Search over pressure for the density of Ti2CN (R-3m)

Target: density of 5.36 g/cm³ for Ti2CN (R-3m), within 0.01 g/cm³. Setting to vary: pressure. Calculations with PBEsol in the unnamed code. Settings are limited to 0, 2.5, 5, 7.5 and 10 GPa. Other values cannot be run.

First calculation at 0 GPa gives 5.27 g/cm³. So far the value is too low. We know that pressure raises the density. That points to 2.5 GPa, which gives 5.32 g/cm³. A line through the last two points hits the target near 4.5 GPa. Closest option is 5 GPa. Got 5.36 g/cm³. That is within the tolerance. We stop here.